**Finding the biaxial strain in the (001) plane that gives LiI (rock salt) a target density**

I wanted to find the biaxial strain in the (001) plane at which the density of LiI (rock salt) reaches 4.509 g/cm³, within 0.009 g/cm³, using PBEsol calculations in Quantum ESPRESSO. The available settings are limited to -3, -2, -1 and 0 %, and I have no runs at any other value.

I began with a run at 0 %, which gave 4.323 g/cm³.

So far the result is too low. It is known that stretching a crystal usually lowers its density. On that basis I continued with -1 %, which gave 4.384 g/cm³.

A straight line through the last two runs reaches the target at about -3.0 %. The nearest available setting is -3 %, which gave 4.510 g/cm³.

The result lies within the tolerance of the target, so no further runs are needed.